We have 13 crystals of three elements and want the one whose formation energy is -2.8214 eV/atom, give or take 0.1000 eV/atom. Using MACE-MPA-0 in MACE 0.3.16, we compute the formation energy candidate by candidate. We start from known values. Earlier calculations give the following mean nearest-neighbour distances:

```json
[
  {"candidate": "Si3Sn2C", "structure": "Cm", "mean nearest-neighbour distance (Å)": 2.1606},
  {"candidate": "ScIn3O6", "structure": "R-3", "mean nearest-neighbour distance (Å)": 2.1249},
  {"candidate": "Ir3RuSe8", "structure": "R-3", "mean nearest-neighbour distance (Å)": 2.4949},
  {"candidate": "Sc2CdO4", "structure": "R3m", "mean nearest-neighbour distance (Å)": 2.0844},
  {"candidate": "CoIrRu", "structure": "Imm2", "mean nearest-neighbour distance (Å)": 2.6253},
  {"candidate": "CaOsSe3", "structure": "I4/mcm", "mean nearest-neighbour distance (Å)": 2.6200},
  {"candidate": "Hg2SeS", "structure": "Pmmn", "mean nearest-neighbour distance (Å)": 2.7995},
  {"candidate": "Mn2GaPt", "structure": "Pmmm", "mean nearest-neighbour distance (Å)": 2.6922},
  {"candidate": "CaMg4Mn", "structure": "P-6m2", "mean nearest-neighbour distance (Å)": 2.9964},
  {"candidate": "ZrSi3O8", "structure": "Immm", "mean nearest-neighbour distance (Å)": 1.8193},
  {"candidate": "MgMn2Ir", "structure": "Ama2", "mean nearest-neighbour distance (Å)": 2.6983},
  {"candidate": "LuBiO4", "structure": "I4_1/a", "mean nearest-neighbour distance (Å)": 2.1244},
  {"candidate": "Ti4Al7Co", "structure": "Imm2", "mean nearest-neighbour distance (Å)": 2.6923}
]
```

We can use a trend from earlier results. For crystals of three elements, the formation energy is mostly higher where the mean nearest-neighbour distance is larger.

1. We begin with CaOsSe3, which gives -0.5694 eV/atom.
2. Too high, so we move to a smaller mean nearest-neighbour distance and try ZrSi3O8 (1.8193 Å), which gives -2.7947 eV/atom.

So this is the crystal we wanted, and the search ends here.